Which of 16 crystals that contain silicon has an elastic constant C44 of 19.14 GPa, to within 3.00 GPa? The elastic constant C44 is obtained candidate by candidate from PET-OMat-S calculations in UPET. Each candidate's formation energy has been determined in earlier calculations. The values are as follows.

```
candidate              formation energy (eV/atom)
Si5Ge7 (P3m1)                               0.021
ZrCoNiSi2 (I-4m2)                          -0.791
CoRuSi (half-Heusler)                      -0.015
RuMoSi (P-62m)                             -0.348
Si5C (P3m1)                                 0.254
Ti2NiRuSi2 (R-3m)                          -0.366
GaFe6Si (R-3m)                             -0.193
FeCu3Si4 (R3)                               0.053
ScTaPd2Si2 (R3m)                           -0.562
Ni3Ru2Si10 (I4/mmm)                        -0.346
Sr4AlGa3Si4H4 (P3m1)                       -0.422
Ni4Si3Ge (R3)                              -0.323
HgSiPN (P3m1)                               0.128
KNaSi7 (P3m1)                               0.234
WSiN2 (P3m1)                               -0.602
VCoSi (half-Heusler)                       -0.544
```

In earlier work on crystals that contain silicon, crystals with a higher formation energy were mostly found to have a lower elastic constant C44. The search uses this tendency to select candidates.

The initial calculation, for VCoSi, yields 97.23 GPa. A result above the target calls for a crystal with a higher formation energy. The next candidate, KNaSi7 (0.234 eV/atom), gives 20.08 GPa. This crystal thus meets the target of 19.14 GPa within the tolerance and ends the search after two runs.